We want to know the pressure for which the mean nearest-neighbour distance of MgAlNi6C2 (P4/mmm) comes to 1.996 Å within 0.002 Å. Calculations with PBE, carried out in Quantum ESPRESSO 7.5, will tell us. You are limited to the settings 0, 5, 10 and 15 GPa, and no runs can be made at values in between.

We begin with a run at 0 GPa, which gives 2.042 Å. Since the value is too high and pressure usually brings the atoms closer together, there is no need to test settings on the other side. The next run, at 5 GPa, produces 2.025 Å. If we draw a straight line through the two most recent results, it meets the target near 13.5 GPa. We therefore run at 15 GPa, the closest setting we can use, and get 1.996 Å. That is close enough to the target of 1.996 Å, and the search stops after three runs.